# Search over pressure for a prescribed minimum direct gap of Sc2TaNbO8 (Pnc2)

Objective: find the pressure at which the minimum direct gap of Sc2TaNbO8 (Pnc2) reaches 3.206 eV within 0.006 eV. Each run is a PBEsol calculation in VASP 6.6.1. Runs are available only at the following settings: 0, 4, 8, 12 and 16 GPa.

Run 1, at 0 GPa: 3.086 eV. The first run used a setting at one end of the available range and gave a value below the target. Only settings on one side remain. The next run uses 4 GPa and gives 3.138 eV. From a linear estimate the target lies at about 9.2 GPa. At 8 GPa, the nearest available setting, the value is 3.163 eV. The last two results, joined by a straight line, put the target near 14.9 GPa. The run is made at 16 GPa, the closest available setting, and gives 3.203 eV. This is within the tolerance, and the search ends.